# Which strain along [010] under uniaxial stress gives NbAlCo (Amm2) the wanted volume per atom

Target: a volume per atom of 13.59 Å³ ± 0.01 Å³ for NbAlCo (Amm2), by adjusting the strain along [010] under uniaxial stress. Calculations: PBEsol, VASP 6.6.1. Runs are only possible at the settings -1, -0.5, 0, +0.5 and +1 %.

The first run, at 0 %, gives 13.67 Å³. The current result is too high, and stretching a crystal usually gives it more volume. The search therefore moves to -1 % and obtains 13.59 Å³. With this result inside the tolerance, the search is complete.